Among 10 crystals that contain zinc, the search is for a crystal with a minimum direct gap of 7.597 eV, allowing 0.070 eV. Each candidate's minimum direct gap is computed in turn with GLLB-SC in GPAW. Before these calculations, the structures were relaxed with a different method, PBEsol.

As a guide, the following table gives the mean atomic mass of each crystal, already known.

```
candidate    structure  mean atomic mass (u)
ZnCd2Te3          P3m1                 112.2
Mg2Zn3PbTe6       P3m1                 101.5
BaZn2F6          P-3m1                  42.5
CdZnS2              Cm                  60.5
Mg2Zn3HgTe6       P3m1                 100.9
MgZnSe2           P3m1                  61.9
ZnCdSi2S6           R3                  42.6
Li2Zn3Te4        P-43m                  80.0
KZnAs         P6_3/mmc                  59.8
ZnCdSe2            R3m                  83.9
```

The choice of candidates is guided by a trend seen in earlier results for crystals that contain zinc, in which a higher mean atomic mass is mostly accompanied by a smaller minimum direct gap. The first candidate is MgZnSe2, whose minimum direct gap comes out as 2.944 eV. Too low, then. Moving to a lower mean atomic mass leads to BaZn2F6 (42.5 u), for which the calculation returns 7.549 eV. That matches the target of 7.597 eV, so this crystal is the one being looked for.